This search looks for the share of Te replaced by Se at which the volume per atom of Te (Pm-3m) comes to 23.954 Å³, within 0.500 Å³, using PET-OMAD-S in UPET 0.3.1. For this question, the workflow performs runs at 0, 37.5, 50, 75 and 100 % and at no intermediate setting.

A first run at 0 % returns 31.118 Å³. The first run uses a setting at the end of the available range and gives a value that is too high. Only settings on one side remain, so the next run uses 37.5 %, which gives 27.392 Å³. From a linear estimate on the last two points, the target lies at about 72 %. The run at the nearest setting, 75 %, gives 23.803 Å³. That is within the tolerance, which ends the search after three runs.